# Estimated Vickers hardness across crystals of space group I-4m2

This page tracks a search among 12 crystals of space group I-4m2. The goal is an estimated Vickers hardness of 11.04 GPa, give or take 0.30 GPa. Candidates are calculated one by one with PBEsol in Quantum ESPRESSO 7.5.

The table below shows the bulk modulus for each candidate. These values come from earlier calculations.

```
candidate,bulk modulus (GPa)
Ga2BSbAs2,76.61
AlIn4As5,58.73
Al3As2P,77.02
AlB2As3,109.03
AlIn2SbP2,62.67
Al2InAs2N,85.56
Al2BAs2P,91.75
AlIn4Sb5,44.68
InB2PN2,188.53
AlGa2SbP2,72.90
AlIn4P5,70.78
In3As2P,59.25
```

In earlier results for crystals of space group I-4m2, candidates whose bulk modulus is higher mostly have an estimated Vickers hardness that is higher. We rely on this when choosing.

Candidate 1 is AlIn4Sb5. It gives 3.31 GPa.

The value falls short. AlB2As3 has a higher bulk modulus, namely 109.03 GPa. We calculate it and get 11.41 GPa.

A linear estimate from the last two points suggests a bulk modulus near 106.09 GPa. The closest remaining crystal is Al2BAs2P, at 91.75 GPa. The result is 8.17 GPa.

The search has stopped without a match. Going by the results so far and the search rule, the wanted crystal should have a bulk modulus between 91.75 GPa and 109.03 GPa. None of the untried candidates falls in that range. The closest result was AlB2As3's, at 11.41 GPa.